The shear modulus is to be calculated with PBE+D3(BJ) in Quantum ESPRESSO, one crystal at a time, until one of 10 crystals of three elements is found with a value of 21 GPa, within 2 GPa. For each candidate, the table lists the mean nearest-neighbour distance obtained in earlier calculations.

| candidate | structure | mean nearest-neighbour distance (Å) |
|---|---|---|
| Ca2LiTl | Heusler | 3.2849 |
| LiInO2 | P4/nmm | 1.9788 |
| AlHO2 | Pnma | 1.3742 |
| Ga2AsP | P-4m2 | 2.3918 |
| GeSiC2 | P-6m2 | 1.8245 |
| Mg2IBr3 | P3m1 | 2.7236 |
| Zn3SeS2 | C222 | 2.3852 |
| RbCdBr3 | cubic perovskite | 2.9800 |
| MgCdCl4 | P2/m | 2.5410 |
| GaSBr | Pmmn | 2.4553 |

In earlier results for crystals of three elements, those with a larger mean nearest-neighbour distance mostly had a lower shear modulus. This trend is used to decide which candidate to try next. Starting with RbCdBr3, the calculated shear modulus is 12 GPa. The result lies below the target, which points to a smaller mean nearest-neighbour distance. The next candidate is MgCdCl4, with 2.5410 Å, and it gives 11 GPa. This runs against the rule of thumb: the result for MgCdCl4 lies further from the target. The mean nearest-neighbour distance is therefore not the only thing that matters, and the search proceeds. Because the last result falls short of the target, Zn3SeS2 is taken next for its smaller mean nearest-neighbour distance of 2.3852 Å. Its result is 39 GPa. From the last two points, a straight line suggests a mean nearest-neighbour distance of about 2.4854 Å. Among those left, GaSBr is closest at 2.4553 Å. Its result is 20 GPa. The result matches the target of 21 GPa within the tolerance, and this crystal is the one sought. The search ends after four runs.